At which share of Hf replaced by Zr does the density of SrHfO3 (I4/mcm) come to 6.105 g/cm³, within 0.100 g/cm³? This is answered with calculations using MACE-MPA-0+D3(BJ) in MACE. The choice is limited to 0, 25, 50, 75 and 100 %, because runs were possible only at these settings.

The search begins at 50 %, and the result there is 6.449 g/cm³. Too high so far, and with only one run the direction is not known. A second run at 0 % gives 7.613 g/cm³. From a straight line through the last two runs, the target should be reached near 65 %. The run at 75 %, the nearest available setting, gives 5.881 g/cm³. The target of 6.105 g/cm³ lies between the results for 50 % and 75 %, which are neighbours among the available settings. Neither result is within the tolerance, so the search found no matching setting. The nearest is 75 % at 5.881 g/cm³, and linear interpolation puts the target at about 65 %.

The table below lists all runs described above, in the order in which they were made.

| share replaced (%) | density (g/cm³) |
|---|---|
| 50 | 6.449 |
| 0 | 7.613 |
| 75 | 5.881 |